This section describes a search for the share of Mg replaced by Cd that brings the mean nearest-neighbour distance of MgSe (zinc blende) to 2.646 Å, within 0.004 Å. All runs use r2SCAN+rVV10 in VASP. The set of admissible settings is restricted to 0, 25, 50, 75 and 100 %.

A first calculation is carried out at 0 %. It gives 2.564 Å. At the extreme setting used first, the computed value is too low. The remaining settings lie on a single side, and 25 % is taken next. It gives 2.574 Å. The change was in the correct direction but insufficient. Continuing to 75 % gives 2.594 Å. Since the previous step moved toward the target without reaching it, the setting is advanced to 100 %, where the result is 2.646 Å. This result is within the tolerance, and the search ends after four runs.